### Looking through crystals of space group I-4m2 for the target volume per atom

We search 13 crystals of space group I-4m2 for one with a volume per atom of 7.79 Å³, give or take 0.90 Å³, running PET-MAD-S 1.6+D3(BJ) in UPET for one candidate at a time. For guidance we list the known mean atomic mass of each candidate:

| candidate | mean atomic mass (u) |
|---|---|
| ScAl2InN4 | 34 |
| B3AsN2 | 23 |
| Al2InAs3 | 66 |
| AlIn2Sb3 | 104 |
| Al2InBi3 | 133 |
| LuYV2O8 | 41 |
| HfSiO4 | 45 |
| Ti3Pt3SiGe2 | 100 |
| Cd7Se2S5 | 79 |
| Mg3Te2S | 60 |
| Zn3Te2Se | 88 |
| MgScS2I | 52 |
| CdHg4S5 | 108 |

Earlier results for crystals of space group I-4m2 show that those with a higher mean atomic mass mostly have a larger volume per atom. This guides the choice of candidates. The calculation for Zn3Te2Se, our first pick, gives 26.02 Å³. We need a lower value and turn to ScAl2InN4, with a lower mean atomic mass of 34 u. It returns 10.08 Å³. A straight line through the last two results puts the target at a mean atomic mass of about 26 u. Of the candidates left, B3AsN2 comes nearest (23 u) and gives 7.96 Å³. This is the crystal we want, and the search ends.